Search among 15 films with (11-20) faces for an electron affinity of 4.21 eV within 0.07 eV, calculating one candidate at a time with LDA in CP2K. The input structures are PBEsol relaxed structures. The band gap of each candidate is known from earlier calculations.

```
candidate          crystal structure             film  band gap (eV)
MnZnSe2(11-20)                  P3m1            6.1 Å           0.42
SiGe3Sn2(11-20)                 P3m1  4.2 Å, H-capped           1.84
ScZnInO4(11-20)                  R3m            8.5 Å           1.82
InTlS2(11-20)                   R-3m            5.8 Å           0.72
Sc2Ni2SnTe(11-20)                R3m            4.3 Å           0.25
AlIn2Sb2As(11-20)               P3m1            4.4 Å           1.33
SiGe2Sn(11-20)                  P3m1  8.2 Å, H-capped           1.35
YAlO3(11-20)                    R-3c           10.5 Å           4.04
AlGa2InSb4(11-20)               P3m1           11.0 Å           0.85
Zn2TeS(11-20)                   P3m1            8.1 Å           1.97
YScAlN3(11-20)                  P3m1            6.4 Å           1.31
ZnGeN2(11-20)                    R3m            8.0 Å           0.39
AlGa2As3(11-20)                 P3m1            8.0 Å           0.99
ZnHg4Te4Se(11-20)                R3m            9.0 Å           0.82
MgZn3O4(11-20)                   R3m            8.1 Å           1.52
```

Earlier results for films with (11-20) faces show that those with a larger band gap mostly have a smaller electron affinity. This guides the choice. The first candidate, YAlO3(11-20), gives 2.88 eV. That is too low, so the next candidate has a smaller band gap: Zn2TeS(11-20), with 1.97 eV. It gives 3.60 eV. The value lies below the target, and a candidate with a smaller band gap is taken: YScAlN3(11-20) (1.31 eV), which gives 2.38 eV. The result for YScAlN3(11-20) goes the wrong way. Band gap does not decide everything. Search goes on. To bring the value up toward the target, ZnGeN2(11-20) was taken next for its smaller band gap of 0.39 eV. The result was 5.43 eV. By a straight line through the last two points, the target lies near 0.76 eV in band gap. InTlS2(11-20) (0.72 eV) is nearest and gives 4.26 eV. This crystal meets the target of 4.21 eV within tolerance. Search ends.